Strain along [111] under uniaxial stress required for a target density in CoSe2 (Pa-3)

The question addressed is at which strain along [111] under uniaxial stress the density of CoSe2 (Pa-3) comes to 7.667 g/cm³, within 0.005 g/cm³. It is answered with PBEsol calculations in GPAW. Runs are possible only at the following settings: -1, 0, +1 and +2 %.

A value of 7.564 g/cm³ results from the initial run at +2 %. Because stretching a crystal usually lowers its density, and the value so far is too low, the search was moved to +1 %. A value of 7.600 g/cm³ was found. A straight line through the last two runs reaches the target at about -0.9 %. The nearest available setting, -1 %, gives 7.668 g/cm³. With this, 7.667 g/cm³ is reached within the tolerance, and no further setting is tried.